I was looking for one among 17 crystals that contain lead with a formation energy of -1.4498 eV/atom, to within 0.1000 eV/atom. Each candidate was calculated in turn in the unnamed plane-wave code using PBEsol. For each candidate, the mean nearest-neighbour distance from earlier calculations is shown in the table.

```
candidate               mean nearest-neighbour distance (Å)
GeSnPb2C2 (Imm2)                                      2.298
ZrTi2Pb3O9 (Cm)                                       2.011
VPb2AsO6 (P4/mmm)                                     2.100
Ba2HfPbO6 (P4/mmm)                                    2.260
MgPb2SeS2 (P-3m1)                                     2.832
ZnCoPb2S4 (P4/mmm)                                    2.362
VPbO3 (P4mm)                                          1.929
ZnCoPb2Se4 (P4/mmm)                                   2.485
KLi3PbO4 (P-1)                                        2.041
BaPbO2 (R-3m)                                         2.297
Ge5Sn2Pb3 (C2)                                        2.679
GePbTeS (Pmm2)                                        2.807
Cd5PbS6 (C2/m)                                        2.661
Ba2CaNb4PbO12 (I4/mmm)                                2.179
Ge2PbTe2Se (P1)                                       2.749
SnPbTeSe (P4/mmm)                                     3.099
CdPb2SeS2 (P-3m1)                                     2.862
```

For crystals that contain lead, a larger mean nearest-neighbour distance had mostly gone with a higher formation energy in earlier results. I chose candidates with that in mind. First I calculated CdPb2SeS2. Its formation energy was -0.5292 eV/atom. The result was above the target, so the next candidate needed a smaller mean nearest-neighbour distance. I chose ZnCoPb2Se4 (2.485 Å), which gave -0.1059 eV/atom. The step to ZnCoPb2Se4 led away from the target, against expectation, so the mean nearest-neighbour distance did not tell the whole story. The search continued. Since the value was too high, I went for KLi3PbO4, with a smaller mean nearest-neighbour distance of 2.041 Å. It came out at -1.5751 eV/atom. The last two points, on a straight line, pointed to a mean nearest-neighbour distance of about 2.079 Å. Among the remaining crystals, VPb2AsO6 with 2.100 Å was closest. It gave -1.4927 eV/atom. Since that was close enough to -1.4498 eV/atom, this crystal was the one sought.